## Finding the strain along [110] under uniaxial stress that gives Pt (fcc) the wanted product of resistivity and mean free path

To find the strain along [110] under uniaxial stress that brings the product of resistivity and mean free path of Pt (fcc) to 3.499 ×10⁻¹⁶ Ω m², within a tolerance of 0.010 ×10⁻¹⁶ Ω m², a sequence of PBEsol calculations was run with FLEUR. Calculations are available only at 0, +1.5, +3 and +4.5 %, so the answer has to be drawn from these settings.

At 0 %, the initial calculation yields 3.413 ×10⁻¹⁶ Ω m².

A value that is too low at the very end of the range leaves only the settings on one side to be tried, and the search accordingly moved to +1.5 %, where the result was 3.493 ×10⁻¹⁶ Ω m².

The result is therefore close enough to the target, and the search concluded after two runs.